## Finding the strain along [100] under uniaxial stress that gives BaYCoCuO5 (P4mm) the wanted volume per atom

The task is to find out at which strain along [100] under uniaxial stress the volume per atom of BaYCoCuO5 (P4mm) equals 11.97 Å³, within 0.01 Å³, using calculations with PBEsol in VASP 6.6.1. The available settings are 0, +1, +2 and +3 %, and runs can only be done at these values.

We start at +2 % and get 12.05 Å³.

The value so far is too high. Since stretching a crystal usually gives it more volume, the next run uses 0 %, and it gives 11.97 Å³. Good, that lies within the tolerance of the target value. The search ends here.